Among 10 crystals of space group P-6m2 that contain oxygen, the aim was a density of states near the Fermi level of 0.529 states/eV per atom to within 0.010 states/eV per atom. Each candidate was calculated in turn with PBEsol in VASP 6.6.1. Each candidate's mean nearest-neighbour distance, taken from earlier calculations, is given in the table.

| candidate | mean nearest-neighbour distance (Å) |
|---|---|
| Li2AgSbO4 | 2.060 |
| Li2NbAuO4 | 1.996 |
| Li2TaAgO4 | 1.996 |
| Zr2PbO3 | 2.328 |
| Li2NbAgO4 | 1.992 |
| ScTaNO | 2.200 |
| ZnAl2SnO6 | 1.950 |
| Ti2GeO3 | 2.140 |
| Lu2MoN2O2 | 2.133 |
| Li2VAgO4 | 1.907 |

Earlier results for crystals of space group P-6m2 that contain oxygen showed that those with a larger mean nearest-neighbour distance mostly had a higher density of states near the Fermi level, and this guided the choice. The search began with Li2NbAuO4, at 0.238 states/eV per atom. This was too low, so the next candidate had a larger mean nearest-neighbour distance: ScTaNO, at 2.200 Å. It gave 0.526 states/eV per atom. That matched the target of 0.529 states/eV per atom, so the search stopped after two runs.